Li2Se (antifluorite): vary strain along [111] under uniaxial stress until the uniaxial stress is 1.21 GPa (tolerance 0.10 GPa). Calculated with PBEsol using ABINIT. Runs are available only at -2, -1, +1 and +2 %.

Start at -1 %. Result: -0.68 GPa. The result is too low, and more stretching needs more tensile stress. That points to +2 %, which was run next and gives 1.28 GPa. That meets the tolerance. No further runs needed. Interpolated setting for exactly 1.21 GPa: about +1.89 %.